Goal: find, among 15 crystals that contain phosphorus, a crystal whose volume per atom is 23.15 Å³ within 0.40 Å³. Calculations use PET-OMAD-S in UPET 0.3.1, one candidate at a time.

Below, each candidate with its mean atomic mass, which is known beforehand.

<table>
<tr><th>candidate</th><th>structure</th><th>mean atomic mass (u)</th></tr>
<tr><td>YGaSbP</td><td>Pmm2</td><td>78</td></tr>
<tr><td>Cd3AsP</td><td>Pmm2</td><td>89</td></tr>
<tr><td>AlInAsP</td><td>Pmm2</td><td>62</td></tr>
<tr><td>Al2PN</td><td>Pmn2_1</td><td>25</td></tr>
<tr><td>Al6SbAs4P</td><td>R3</td><td>51</td></tr>
<tr><td>Al2In2AsP3</td><td>Fmm2</td><td>56</td></tr>
<tr><td>AlGa2InP4</td><td>P222</td><td>51</td></tr>
<tr><td>BaSrCuP2</td><td>Cmc2_1</td><td>70</td></tr>
<tr><td>Sc2Cd2P2C</td><td>P-6m2</td><td>56</td></tr>
<tr><td>In3AsP2</td><td>Cm</td><td>80</td></tr>
<tr><td>TaNb3As2P2</td><td>Cm</td><td>84</td></tr>
<tr><td>AlIn2P3</td><td>I-4m2</td><td>58</td></tr>
<tr><td>GaIn2AsP2</td><td>Cm</td><td>73</td></tr>
<tr><td>Ga4Sb3P</td><td>P-43m</td><td>84</td></tr>
<tr><td>AlGaInP3</td><td>Cm</td><td>51</td></tr>
</table>

Guiding the choice: in earlier results for crystals that contain phosphorus, those with a higher mean atomic mass mostly had a larger volume per atom.

For AlInAsP, the first candidate, the calculated volume per atom is 24.03 Å³. Too high. Next is AlIn2P3, which has a lower mean atomic mass (58 u), giving 23.61 Å³. The result lies above the target, so the search moves to a lower mean atomic mass. Al2In2AsP3, at 56 u, gives 23.38 Å³. This is the crystal we were looking for, so the search stops here.